This search looks for the biaxial strain in the (0001) plane that gives HfTi2V2N5 (R3m) a mean nearest-neighbour distance of 2.120 Å, within 0.001 Å. Each run is a calculation with SevenNet-l3i5 in SevenNet. The calculations could be run only at -1.6, -0.8, 0, +0.8 and +1.6 %.

We start at 0 %. The result is 2.114 Å. The result is too low. Basic physics says that stretching a crystal usually moves its atoms apart. This makes +0.8 % the sensible next setting. It returns 2.120 Å. The value falls within the tolerance. With two runs, the search is complete.